Finding the biaxial strain in the (001) plane at which LiMg14BiO16 (P4/mmm) reaches a target density

The task is to tune the biaxial strain in the (001) plane for LiMg14BiO16 (P4/mmm) until its density is 4.26 g/cm³, give or take 0.01 g/cm³. Each run is a PBEsol calculation in VASP 6.6.1. Runs are possible only at -2, -1, 0, +1 and +2 %.

We start at 0 %. The result is 4.24 g/cm³. The value so far is too low. Since stretching a crystal usually lowers its density, the next setting is -2 %. It gives 4.36 g/cm³. So the answer lies between -2 % and 0 %. Next we try -1 %. Result: 4.30 g/cm³. No setting meets the target. -1 % and 0 % are neighbours, and 4.26 g/cm³ lies between their results. Neither result is within the tolerance. The closest is 0 %, with 4.24 g/cm³. A straight line between the two results reaches 4.26 g/cm³ at about -0.3 %.